Search among crystals of space group P3_121 that contain oxygen for a target minimum direct gap

One candidate at a time, the minimum direct gap of 8 crystals of space group P3_121 that contain oxygen is calculated with LDA in VASP 6.6.1 until one comes to 4.481 eV, within 0.070 eV.

For all candidates, the mean atomic mass is known beforehand:

```
candidate  mean atomic mass (u)
TiO2                         27
AlPO4                        20
GaPO4                        27
TaGaO4                       52
SiO2                         20
HfO2                         70
BPO4                         18
GaNO4                        25
```

For crystals of space group P3_121 that contain oxygen, previous results link a higher mean atomic mass to a smaller minimum direct gap in most cases, which informs the next choice.

For SiO2, the first candidate, the minimum direct gap comes out as 6.043 eV. The result exceeds the target. Next is a crystal with a higher mean atomic mass, TaGaO4 (52 u), which gives 4.615 eV. Since the value is above the target, a candidate with a higher mean atomic mass follows: HfO2, at 70 u. Result: 4.439 eV. It matches the target of 4.481 eV. Search complete after three runs.